Picking a crystal by its maximum zone-centre phonon frequency without LO shift from crystals that contain niobium

The goal is a maximum zone-centre phonon frequency without LO shift of 563.83 cm⁻¹, to within 10.00 cm⁻¹, among 11 crystals that contain niobium. Candidates are calculated one after another with PET-OMAD-S in UPET 0.3.1.

The bulk modulus of each candidate is known from earlier calculations:

```
candidate   structure  bulk modulus (GPa)
Hf2Nb5N7         C2/m               268.8
Ta4NbWC6         P3m1               308.6
ZrNbWC3          P3m1               282.3
ZrHfNbN3         P3m1               259.4
TiTaNb2C2        P3m1               184.2
TaNb2Al7Cu         Cm               127.8
HfNb3Si4         Pmm2               156.1
TiNbSi4          F222               148.7
HfNb4N5          I4/m               282.6
TaNbVN3          Amm2               306.8
Rb2NbSbO6       Fm-3m               166.9
```

The bulk modulus serves as a guide here, since earlier results for crystals that contain niobium show that a higher bulk modulus mostly comes with a higher maximum zone-centre phonon frequency without LO shift.

1. Starting with Hf2Nb5N7, the maximum zone-centre phonon frequency without LO shift comes out at 619.87 cm⁻¹.
2. Too high, so next comes a crystal with a lower bulk modulus: ZrHfNbN3, at 259.4 GPa. It gives 559.83 cm⁻¹.

The crystal fits the target 563.83 cm⁻¹. The search is finished.